The change in volume per atom of point defects in crystals that contain nitrogen: a targeted screening

Among 16 point defects in crystals that contain nitrogen, we seek one whose change in volume per atom equals -1.40 % within 0.20 %, evaluating the candidates one after another with PET-OMAD-S in UPET. Values of the distance to the site's neighbours from earlier calculations are available for all candidates and appear in the table that follows.

```
candidate     crystal structure                                                                 defect  mean distance to neighbours (Å)
Zr2Hf3N5                   Immm                                                                  20% C                            2.261
Hf3CN2                    P-3m1                                                                12.5% B                            2.288
ZrHfTiN3                   P3m1                                              W-doped, cell of 24 atoms                            2.207
ZrHf6C4N3                   R3m                                                                  25% B                            2.367
Ta4NbN5                   P-6m2                                                                   5% C                            2.209
MgMnN2                    I-42d                                                                 25% Li                            2.102
ZrHf6N7                    C2/m                                                                14.3% C                            2.245
GaAl3N4                      Pm                                             Sc-doped, cell of 32 atoms                            2.039
TiMoN2                    P-3m1                                              C-doped, cell of 36 atoms                            2.141
Cr2N                      P-31m                                              O-doped, cell of 27 atoms                            1.930
Zr2CN                        Pm                                                                 25% Cl                            2.527
Sc4Al2GaInN8               P2/m                                             Zn-doped, cell of 32 atoms                            2.242
Hf2CN                      R-3m                       25% Zr, −0.5% biaxial strain in the (0001) plane                            2.321
ZrTi3N4                   Pm-3m                                             Hf-doped, cell of 32 atoms                            2.136
InAlN2                     P3m1  Pb-doped, −0.75% biaxial strain in the (0001) plane, cell of 32 atoms                            2.185
Ta4W2CN5                     Pm                                              S-doped, cell of 24 atoms                            2.353
```

Previous results for point defects in crystals that contain nitrogen suggest that their change in volume per atom mostly rises with the distance to the site's neighbours, being larger where the distance to the site's neighbours is larger. This relation guided which candidates were tried.

Starting with ZrHf6C4N3 with 25% B, the calculated change in volume per atom is 1.72 %. The value exceeds the target, so the next candidate has a smaller distance to the site's neighbours. This is MgMnN2 with 25% Li, with 2.102 Å, and it gives -1.45 %. The search thus ends with this crystal as the one that was sought.